At which pressure does the lattice parameter a of YbMnReSb2 (P3m1) come to 3.896 Å, within 0.004 Å? The search answers this with PBE calculations in VASP. Calculations are available only at 0, 1, 2 and 4 GPa.

Run 1 is at 0 GPa and gives 3.973 Å. A result that is too high calls for a change of setting. The change is chosen because pressure usually shortens the lattice parameters. 2 GPa is taken next. It yields 3.933 Å. A linear estimate gives about 3.8 GPa. The run is made at 4 GPa, as close as the settings allow. The result is 3.899 Å. The target of 3.896 Å is reached within the tolerance. The search ends after three runs.

The runs described above are listed below in the order in which they were made.

<table>
<tr><th>pressure (GPa)</th><th>a (Å)</th></tr>
<tr><td>0</td><td>3.973</td></tr>
<tr><td>2</td><td>3.933</td></tr>
<tr><td>4</td><td>3.899</td></tr>
</table>